The lattice parameter c of Si3N4 (P6_3/m) was to be brought to 2.886 Å, within 0.001 Å, by choosing the pressure. Each run used PBEsol in Quantum ESPRESSO. Runs were possible only at 0, 2.5, 5 and 7.5 GPa.

The search started at 0 GPa, which gave 2.912 Å. The last value came out too high. As pressure usually shortens the lattice parameters, the appropriate side was clear, and 5 GPa produced 2.894 Å. The last two results, joined by a straight line, pointed to about 7.2 GPa. The nearest setting was 7.5 GPa, which gave 2.886 Å. The result fell inside the tolerance, so no further runs were made. The search took three runs.